**Matching a required electron affinity within single layers**

I want to find which of the 11 single layers reaches an electron affinity of 1.50 eV, within 0.07 eV. To answer this I calculate one candidate at a time with WC in SIESTA.

The candidates and their band gaps, taken from earlier calculations, are listed below.

| candidate | band gap (eV) |
|---|---|
| CdCl2 | 4.23 |
| BP | 0.92 |
| ZrSe2 | 0.45 |
| GeBiSbTe4 | 0.89 |
| MnCl2 | 1.72 |
| Bi2Se3 | 0.93 |
| BN | 4.53 |
| ZrTiSnS6 | 0.66 |
| GeBiSbS4 | 0.77 |
| BiSbCl6 | 2.86 |
| ZrHfSn2S8 | 1.20 |

Earlier results for single layers show that those with a larger band gap mostly have a smaller electron affinity. This relation guides the choice among the candidates.

1. First run: GeBiSbTe4, giving 4.14 eV.
2. Above the target, so next comes CdCl2, whose band gap is larger at 4.23 eV. It gives 3.57 eV.
3. That is too high, so the next candidate should have a larger band gap. I chose BN, whose band gap is 4.53 eV. It gives 1.48 eV.

The result meets the target value 1.50 eV, so this is the crystal I was looking for.